This section searches 12 films that contain iron for one whose net spin moment per atom is 2.8 μB, within 0.1 μB. Each candidate is calculated separately with r2SCAN in the unnamed code. Structural relaxation preceded these calculations and was performed with PBE.

The table below lists the density of states near the Fermi level of each candidate as obtained in earlier calculations.

| candidate | crystal structure | film | DOS within 0.2 eV of the Fermi level (states/eV per atom) |
|---|---|---|---|
| Fe7Co2C3(100) | – | 8 Å, Co at the surface | 0.6 |
| Fe3Ge(111) | Cu3Au type | 10.5 Å | 0.7 |
| Fe3Co2(0001) | R-3m | 8.2 Å | 0.6 |
| MnFeB8(110) | P2/m | 5.0 Å | 0.1 |
| Fe4Co(110) | I4/m | 13.5 Å | 0.5 |
| Fe2CoPt(010) | Immm | 8.5 Å | 0.7 |
| KFe2As2(101) | I4/mmm | 7.2 Å | 0.6 |
| FeNi(101) | – | 10 Å, Fe at the surface | 0.7 |
| FeSb2(001) | – | 8 Å, Fe at the surface | 0.5 |
| Fe3CoB2(110) | Fmm2 | 7.2 Å | 0.5 |
| Fe2NiRu(110) | P4/mmm | 8.4 Å | 0.7 |
| MnFe2Co(010) | Imm2 | 6.0 Å | 0.8 |

Previous results for films that contain iron show density of states near the Fermi level and net spin moment per atom rising together in most cases, those with a higher density of states near the Fermi level having a larger net spin moment per atom. This was used to direct the search.

1. The first calculation, for MnFeB8(110), yields a net spin moment per atom of 0.1 μB.
2. To raise the result, a candidate with a higher density of states near the Fermi level is selected: Fe3Ge(111) (0.7 states/eV per atom), giving 1.9 μB.
3. The result lies below the target, so MnFe2Co(010), whose density of states near the Fermi level is higher at 0.8 states/eV per atom, is calculated next. It yields 2.8 μB.

As the result lies within the tolerance, the search ended with this crystal.